### A wanted density for Ti2SiGe (Pmma), reached by changing the biaxial strain in the (100) plane

Search over biaxial strain in the (100) plane for Ti2SiGe (Pmma). Target density: 4.819 g/cm³ within 0.010 g/cm³. Each run is a PBEsol calculation in GPAW. Calculations can be done for 0, +1.5, +3 and +4.5 % and for no other settings.

The search starts at +3 %, which gives 4.672 g/cm³. Stretching a crystal usually lowers its density. The value so far is too low. So +1.5 % is tried next. It gives 4.745 g/cm³. By a straight line through the last two results, the target lies near 0.0 %. 0 % is the closest setting available. It yields 4.815 g/cm³. This is within the tolerance. The search ends here.

Each run from the steps above is listed here. The order is the order of the runs.

| strain (%) | density (g/cm³) |
|---|---|
| 3 | 4.672 |
| 1.5 | 4.745 |
| 0 | 4.815 |